## Minimum direct gap of MgO (P6_3/mmc) as a function of pressure

Goal: find the pressure at which the minimum direct gap of MgO (P6_3/mmc) equals 4.11 eV to within 0.03 eV. Method: r2SCAN calculations in the unnamed code. Runs can be done at 0, 4, 8, 12 and 16 GPa, and at no other setting.

Starting at 12 GPa, the calculation gives 4.50 eV. The value is above the target. With only one run we cannot tell which way to move, so we try 16 GPa. The result is 4.62 eV.

A linear estimate from the last two runs puts the target near -1.0 GPa. We use the closest available setting, 0 GPa. It gives 4.09 eV. This lies within the tolerance around the target, and the search is complete after three runs.

The runs described in this section appear in the table below, in the order in which they were carried out.

```
pressure (GPa)  minimum direct gap (eV)
12                                 4.50
16                                 4.62
0                                  4.09
```